Screening of crystals of space group P-4m2 by degree of spin polarisation near the Fermi level

Candidates: 12 crystals of space group P-4m2. Wanted: a degree of spin polarisation near the Fermi level of 79 %, tolerance 4 %. The degree of spin polarisation near the Fermi level is computed candidate by candidate with PBE in CP2K 2026.2. The input structures had been relaxed with PBEsol first.

Candidates and their known mean atomic mass:

```
candidate   mean atomic mass (u)
MnFeCo2Ni4                  57.9
MnCo2Ni4Ru                  63.6
HfVS4                       59.6
KMnCuN2                     37.1
ZnCuO2                      40.2
KVCuN2                      36.3
Mn2AgAuAs2                  94.1
Mn2Au3Ir3                  159.7
Mn2CuAgAs2                  71.9
KCrCuN2                     36.5
Mn2Au3Rh3                  126.2
NbVO4                       34.6
```

Known trend for crystals of space group P-4m2: as mean atomic mass rises, degree of spin polarisation near the Fermi level mostly falls. The choice of candidates follows this. Starting candidate: Mn2Au3Ir3, with 40 %. That is too low. Next comes a crystal with a lower mean atomic mass: Mn2Au3Rh3, at 126.2 u. It gives 31 %. Unexpected: Mn2Au3Rh3 ends up further from the target. The mean atomic mass is not the whole story. The search continues. Next comes Mn2CuAgAs2, chosen for its lower mean atomic mass of 71.9 u because the last result was too low, and it yields 28 %. The rule of thumb fails for Mn2CuAgAs2. Other factors besides the mean atomic mass matter. The search continues. Since the value falls short, a candidate with a lower mean atomic mass comes next. That is NbVO4 (34.6 u), which gives 79 %. This is the crystal the search was for. The search ends.